### Searching crystals of four elements for a desired density

Using rev-vdW-DF2 in VASP, we went through 11 crystals of four elements one candidate at a time, looking for one with a density of 2.5 g/cm³, within 0.2 g/cm³.

Below, the candidates are listed together with their known mean atomic mass.

```
candidate    structure  mean atomic mass (u)
Hf2Si4Ge3C3       P3m1                    60
Mo2GePbTe6          R3                   124
YInGe2Te5         P3m1                   110
Pt4Te6SeS         P3m1                   138
GaB5AsN5          P3m1                    22
Al2B4PN5          Amm2                    17
AuBiHN             R3m                   105
NbMoSeS3          P3m1                    61
Cr4Se3Cl4O        Pmm2                    50
TiPbSeC           P3m1                    87
GeSnTeSe         P-6m2                    99
```

In earlier results for crystals of four elements, candidates with a higher mean atomic mass mostly also had a higher density, so we let the mean atomic mass steer the search.

We begin with TiPbSeC, whose density comes out at 6.9 g/cm³.

The result exceeds the target, which points to a lower mean atomic mass. We therefore take Al2B4PN5 (17 u) and obtain 2.5 g/cm³.

That result lies within the tolerance, which makes this crystal the one sought. The search took two runs in total.